The aim is to identify, from 14 crystals that contain lanthanum, a crystal whose formation energy equals -0.4297 eV/atom with a tolerance of 0.1000 eV/atom. Candidates are calculated one after another with PBEsol in VASP. For each candidate, the mean nearest-neighbour distance is already available from earlier calculations and is reported below.

| candidate | structure | mean nearest-neighbour distance (Å) |
|---|---|---|
| CsLaTe2 | R-3m | 3.3582 |
| La4Pt3O10 | I4/mmm | 2.1553 |
| NaLiLa2Ti4O12 | P1 | 1.9790 |
| LaAuSe2 | Pnnm | 2.5785 |
| La3Pb | Cu3Au type | 3.5263 |
| LaCu2PS2 | I4/mmm | 2.4917 |
| La4P3Te | Pm-3m | 3.0441 |
| NaLaTa2O6 | P4/mmm | 2.1532 |
| LaYSc2O6 | Pmn2_1 | 2.1280 |
| La3GeI5 | P-1 | 3.0139 |
| La2TiFeS6 | Fm-3m | 2.4190 |
| LaBr2Cl | Pm | 2.9933 |
| LaCeFe2Si2 | P4mm | 2.5115 |
| La3ScAs4 | Pm-3m | 2.9883 |

For crystals that contain lanthanum, earlier data suggest that the formation energy is mostly higher where the mean nearest-neighbour distance is larger, which is used to direct the search. La4P3Te is calculated first and gives -1.5434 eV/atom. With the value too low, a larger mean nearest-neighbour distance is sought, and La3Pb (3.5263 Å) is selected. It returns -0.4248 eV/atom. This crystal therefore meets the criterion of -0.4297 eV/atom, and the search concludes after two runs.